Which biaxial strain in the (0001) plane brings the volume per atom of Hf6O (P-31c) to 19.302 Å³, give or take 0.040 Å³? Runs with PET-OMat-S in UPET settle it. The available runs cover -1, 0, +1 and +2 % and nothing in between.

The first run, at 0 %, gives 19.585 Å³.

So far the result is too high, and stretching a crystal usually gives it more volume. That points the search toward -1 %, where the value becomes 19.319 Å³.

The value meets the target of 19.302 Å³ within the tolerance. The search is complete after two runs.